Finding a crystal with a set bulk modulus among crystals that contain germanium

Our task is to find, among 12 crystals that contain germanium, a crystal whose bulk modulus is 92 GPa, within 7 GPa. Each candidate is calculated in turn with SevenNet-l3i5, using SevenNet 0.13.0.

For each candidate, the table lists the volume per atom from earlier calculations.

| candidate | structure | volume per atom (Å³) |
|---|---|---|
| SiGe5N8 | R-3m | 10.0 |
| ZrGeN2 | R-3m | 13.5 |
| Ta3Co3SiGe2 | P-6 | 14.0 |
| WMoSi3Ge | Amm2 | 14.1 |
| Si5Ge3Sn4 | Cm | 27.4 |
| Li8GeO6 | R-3 | 8.4 |
| Ge8Te3Se2S3 | C2/m | 23.6 |
| HgGeSnO | R3m | 24.6 |
| Cu3Si2GeP6 | C2 | 18.4 |
| Zr2Hf2Si3Ge | Pm | 17.9 |
| Co2Ni2Si3Ge | Pm | 12.3 |
| Ru4GeSn3 | R3 | 17.2 |

For crystals that contain germanium, earlier results suggest that volume per atom and bulk modulus mostly move in opposite directions. A candidate with a larger volume per atom is therefore likely to have a lower bulk modulus, and we choose accordingly.

The first candidate is Co2Ni2Si3Ge, and its bulk modulus comes out as 170 GPa.

This is too high, so we turn to a crystal with a larger volume per atom: Cu3Si2GeP6, whose volume per atom is 18.4 Å³. It gives 89 GPa.

This value is within the tolerance, so this crystal is the one we wanted.